# AuSn (NiAs type): adjusting the strain along [0001] under uniaxial stress to match a given transverse strain

The task: find the strain along [0001] under uniaxial stress at which AuSn (NiAs type) has a transverse strain of -0.5 %, give or take 0.1 %. Each trial is a PBEsol calculation run in VASP. Only the settings -1.5, -0.75, +0.75 and +1.5 % are open to us, so we work with these.

Run one is at +0.75 % and yields -0.2 %. So far the result is too high. Here it helps that a crystal that is stretched in one direction usually shrinks across it. Following that, we move to +1.5 %, which gives -0.5 %. We are done. At +1.5 % the result is -0.5 %, close enough to the target of -0.5 %, after two runs in total.